### Biaxial strain in the (0001) plane and the band gap of NaLiTaNbO6 (R3)

We seek the biaxial strain in the (0001) plane at which NaLiTaNbO6 (R3) has a band gap of 5.193 eV, within 0.006 eV. The answer comes from HSE06@PBE calculations in GPAW. Before these calculations, the structures were relaxed with a different method, PBE. Only the settings -2.4, -1.6, -0.8 and 0 % are available for runs.

First, a run at 0 %. It gives 5.115 eV. The search started from an extreme setting. That run gave a value that was too low. All remaining settings therefore lie on one side. The next choice was −0.8 %, which gave 5.156 eV. A straight line through the last two runs reaches the target at about −1.52 %. The nearest available setting is −1.6 %. It gives 5.193 eV. This is within the tolerance, and the search ends.